Search across 10 crystals of space group P6_3/mcm. Target maximum zone-centre phonon frequency without LO shift: 492.1 cm⁻¹ ± 10.0 cm⁻¹. Each candidate is run with MACE-MPA-0 in MACE 0.3.16. Mean nearest-neighbour distance of the candidates, from earlier calculations:

| candidate | mean nearest-neighbour distance (Å) |
|---|---|
| Zr5CuPb3 | 2.88 |
| Ta3SnTe6 | 2.85 |
| In2Si3O9 | 1.72 |
| Zr3Ta2Si3 | 2.72 |
| Zr5Bi3P | 2.86 |
| Ba6GaN5 | 2.50 |
| Zr5Bi3As | 2.90 |
| Zr5Bi3Sb | 2.97 |
| Ba3C | 2.83 |
| Ta3SnO6 | 2.16 |

Earlier results on crystals of space group P6_3/mcm show a trend: where mean nearest-neighbour distance is larger, maximum zone-centre phonon frequency without LO shift is mostly lower. Candidates are chosen with this in mind. Starting with Zr3Ta2Si3, the maximum zone-centre phonon frequency without LO shift comes out as 353.4 cm⁻¹. This lies below the target. A crystal with a smaller mean nearest-neighbour distance is tried next: Ba6GaN5, at 2.50 Å. The result is 492.9 cm⁻¹. The result is close enough to 492.1 cm⁻¹, so this crystal is the one. Search finished.